# Adjusting the biaxial strain in the (0001) plane to set the volume per atom of ZrMoS4 (P-6m2)

For ZrMoS4 (P-6m2), the question is which biaxial strain in the (0001) plane brings the volume per atom to 18.0 Å³, within 0.1 Å³. Runs with LDA in CP2K settle it. Calculations are available only at the following settings: -2.4, -1.6, -0.8 and 0 %.

At 0 %, the starting point, the result is 18.7 Å³. It helps here to recall that stretching a crystal usually gives it more volume. The value obtained so far is too high, so the next run uses -1.6 %, on the side this indicates, and yields 18.3 Å³. A linear estimate from the last two runs places the target near -2.80 %. We take the nearest available setting, -2.4 %, and obtain 18.0 Å³. The result meets the target of 18.0 Å³ within the tolerance, which ends the search after three runs.

Taken together, the runs just described form the sequence shown in the table below.

| strain (%) | volume per atom (Å³) |
|---|---|
| 0 | 18.7 |
| -1.6 | 18.3 |
| -2.4 | 18.0 |